At which share of Nb replaced by Hf does the lattice parameter a of Nb2C (CdI2 type) come to 3.19 Å, within 0.01 Å? Calculations with PET-OMat-S in UPET 0.3.1 are used to answer this. No runs can be made at settings other than 0, 33.3, 50, 83.3 and 100 %.

The initial run is at 0 %. It gives 3.14 Å. Starting from an extreme setting gave a value that is too low. That leaves settings on one side only, and the next run, with 50 %, gives 3.21 Å. The linear estimate from the last two runs is about 36 %. The closest setting that can be run is 33.3 %, and it gives 3.19 Å. With this result the target of 3.19 Å is met within the tolerance, after three runs in total.